We ask which of 10 crystals of two elements has a transverse speed of sound of 2.65 km/s, within 0.08 km/s, and calculate the transverse speed of sound one candidate at a time with SevenNet-l3i5 in SevenNet.

The known mean atomic mass of all candidates appears in the table below.

\begin{tabular}{lrr}
\hline
candidate & structure & mean atomic mass (u) \\
\hline
NbN & I4\_1md & 53.5 \\
Mn3Pd & Cu3Au type & 67.8 \\
Si9C & I-4m2 & 26.5 \\
SrAl2 & cubic Laves & 47.2 \\
Al2Au & antifluorite & 83.6 \\
Co3Cu5 & P2/m & 61.8 \\
Cu3Pt & Cu3Au type & 96.4 \\
MnB2 & P6/mmm & 25.5 \\
Ga2Ru & P4/mmm & 80.2 \\
V3Mo & P4/mmm & 62.2 \\
\hline
\end{tabular}

Earlier results for crystals of two elements show that those with a higher mean atomic mass mostly have a lower transverse speed of sound. This guides the choice of candidates.

1. Ga2Ru comes first and gives 2.39 km/s.
2. Too low. The next candidate, Mn3Pd, has a lower mean atomic mass (67.8 u) and yields 2.62 km/s.

The search therefore ends with this crystal after two runs.